Screening crystals of space group R3m for a given transverse speed of sound

Here we search 12 crystals of space group R3m for a transverse speed of sound of 2.249 km/s, allowing 0.090 km/s. The calculations use LDA in the unnamed code and treat one candidate at a time.

Each candidate comes with a known mean atomic mass, listed here.

| candidate | mean atomic mass (u) |
|---|---|
| GeTe | 100.1 |
| ScInCdO4 | 48.0 |
| Si7GeSnC7 | 29.5 |
| Ga3InSbP3 | 67.3 |
| Al2AsP | 40.0 |
| Si7Ge7SnC | 52.2 |
| Zn2Cd2Te3Se | 102.2 |
| Ga2AsP | 61.3 |
| Sc3GaInN5 | 38.9 |
| AlGa4In3P8 | 56.1 |
| GaIn3SbP3 | 78.6 |
| SnTe | 123.2 |

In earlier results for crystals of space group R3m, crystals whose mean atomic mass is higher mostly have a transverse speed of sound that is lower. This gives us a reasonable order in which to try the candidates.

1. The calculation for GaIn3SbP3 comes first and gives 2.484 km/s.
2. That lies above the target, so we look for a higher mean atomic mass. The choice is GeTe, whose mean atomic mass is 100.1 u, and the result is 2.345 km/s.
3. The last two results give a linear estimate. The target should lie at a mean atomic mass of about 114.9 u. Among those left, SnTe is closest at 123.2 u. It yields 2.205 km/s.

That matches the target of 2.249 km/s, so this is the crystal we wanted, and the search is complete after three runs.